## The biaxial strain in the (001) plane at which Hf2NiPtGe2 (P-4m2) reaches the maximum zone-centre phonon frequency without LO shift I was after

My question here is simple: what biaxial strain in the (001) plane brings the maximum zone-centre phonon frequency without LO shift of Hf2NiPtGe2 (P-4m2) to 226.19 cm⁻¹, give or take 0.80 cm⁻¹? To find out, I ran PBE calculations in VASP 6.6.1. The settings available to me were limited to -1, 0, +1 and +2 %.

I began with +2 %, which gives 220.83 cm⁻¹. Because I had started at an extreme setting and fallen short, there was only one direction left to go. I moved to 0 % and obtained 231.40 cm⁻¹. By a straight line through the last two points, the target should lie around +1.0 %. At +1 %, the nearest setting, the result is 226.09 cm⁻¹. This falls within the tolerance, and I stopped there.